Matching a target minimum direct gap within crystals that contain sulfur

We screen 9 crystals that contain sulfur for a minimum direct gap of 2.507 eV, allowing 0.090 eV, with sequential PBEsol calculations in GPAW 26.7.0. The crystal structures come from a prior relaxation with r2SCAN.

We list the known mean atomic mass of the candidates below.

| candidate | structure | mean atomic mass (u) |
|---|---|---|
| Pb2TeS | Cm | 143.51 |
| Pb3Te2S | I4/mmm | 151.48 |
| ZnBeS2 | R3m | 34.63 |
| Pb10SeS9 | C2/m | 121.98 |
| SnS2 | Fd-3m | 60.94 |
| HfSnS3O | Cm | 68.23 |
| Cd3Se2S | Imm2 | 87.87 |
| RbKS3 | Cmc2_1 | 44.15 |
| Mg5Zn3Se4S4 | Cm | 47.61 |

The choice of candidates follows a trend seen in earlier results for crystals that contain sulfur. In these, a higher mean atomic mass usually comes with a smaller minimum direct gap.

For HfSnS3O, the first candidate, the calculation gives 0.294 eV.

The result lies below the target, which points to ZnBeS2 with its lower mean atomic mass of 34.63 u. It yields 3.109 eV.

A linear estimate from the last two results places the target near a mean atomic mass of 41.82 u. The nearest remaining candidate, RbKS3 with 44.15 u, yields 1.386 eV.

The search ends here without a match. Taken together with the rule that guides the search, the results so far place the wanted crystal at a mean atomic mass between 34.63 u and 44.15 u, yet none of the untried candidates lies in that range. The closest result is that of ZnBeS2, with 3.109 eV.